The aim is to find which of 8 films that contain aluminium has a band gap of 2.6 eV, to within 0.1 eV. The band gap is calculated for one candidate at a time with PBEsol in VASP 6.6.1.

Earlier calculations give the following values of mean nearest-neighbour distance for the candidates.

| candidate | crystal structure | film | mean nearest-neighbour distance (Å) |
|---|---|---|---|
| Al2Ga2P2NCl3(100) | – | 10 Å, N at the surface | 2.064 |
| Al2CoRu(110) | P4/mmm | 6.2 Å | 2.474 |
| AlInSbAs(11-20) | R3m | 4.3 Å | 2.531 |
| Al4CoPtRu2(110) | P4/mmm | 6.3 Å | 2.509 |
| AlN(110) | – | 11 Å, Al at the surface | 1.856 |
| Al3In2SbAs4(11-20) | R3m | 6.3 Å | 2.505 |
| Sc2AlN3(100) | Cmc2_1 | 10.6 Å | 1.965 |
| Al2InAs2P(010) | Cm | 6.1 Å | 2.417 |

The choice is guided by earlier results for films that contain aluminium, in which a larger mean nearest-neighbour distance usually accompanies a smaller band gap. A first calculation, for Sc2AlN3(100), returns 0.9 eV. This is too low, so a crystal with a smaller mean nearest-neighbour distance comes next: AlN(110), whose mean nearest-neighbour distance is 1.856 Å. It gives 2.6 eV. This is the crystal that was sought, and the search ends here.